Calculations with PBEsol in the unnamed plane-wave code are used to find the biaxial strain in the (10-10) plane at which the density of CuScO2 (P6_3/mmc) comes to 4.79 g/cm³, within 0.01 g/cm³. Only the settings -2.4, -1.2, 0, +1.2 and +2.4 % are available for runs.

The first run, at 0 %, gives 4.65 g/cm³. Here the value is too low, and stretching a crystal usually lowers its density. This points to -1.2 % as the next setting, which yields 4.72 g/cm³. A linear estimate from the last two results places the target near -2.4 %, so the next run is at -2.4 %, the closest setting. It gives 4.79 g/cm³. The result lies within the tolerance, and the search stops here.